To establish the pressure at which the volume per atom of NaMo6Se8 (R-3) equaled 18.1 Å³ to within 0.1 Å³, a series of GFN1-xTB calculations was run in tblite. Only the settings 0, 2, 4 and 8 GPa were available for the calculations.

The search began at 2 GPa, which gave 19.5 Å³.

The next step followed from the fact that pressure lowers the volume per atom. Given that the value so far was too high, 8 GPa was evaluated and produced 18.1 Å³. This value fell within the tolerance, so the search was concluded after two runs.